This page records a search among 9 crystals of space group P4/mmm for a density of 17.0 g/cm³ (tolerance 0.4 g/cm³). Each candidate was calculated individually with PW91 as implemented in VASP.

The mean atomic mass is available for all candidates and is tabulated here.

| candidate | mean atomic mass (u) |
|---|---|
| BaHf2PbO6 | 79.8 |
| ScAlN2 | 25.0 |
| Ta3W | 181.7 |
| Al2Ir | 82.1 |
| K2NbSbO6 | 38.9 |
| Nb3W | 115.6 |
| RuW | 142.5 |
| TiAlCo2 | 48.2 |
| Al2CuRu | 54.6 |

Within crystals of space group P4/mmm, the mean atomic mass and the density have mostly risen together in earlier results, those with a higher mean atomic mass having a higher density. The next candidate is chosen accordingly. Starting with K2NbSbO6, the result is 5.0 g/cm³. To raise the result, a candidate with a higher mean atomic mass is needed. Ta3W, at 181.7 u, gives 17.1 g/cm³. The result falls within the tolerance, so this crystal is the one that was looked for, and the search ends after two runs.